The target is a strain normal to the plane of -0.32 % for Ba2SrTi3O9 (Cm), to within 0.03 %. Runs with r2SCAN in VASP 6.6.1 at different values of the biaxial strain in the (001) plane are used to locate it. The calculations are restricted to the following settings: -1, -0.5, +0.5 and +1 %.

The initial setting is -0.5 %, and it gives 0.17 %.

Because a crystal that is stretched in a plane usually gets thinner across it, a result that is too high tells us which side of the range to try next. We therefore choose +1 % and obtain -0.33 %.

The result is close enough to the target of -0.32 %, and the search stops after two runs.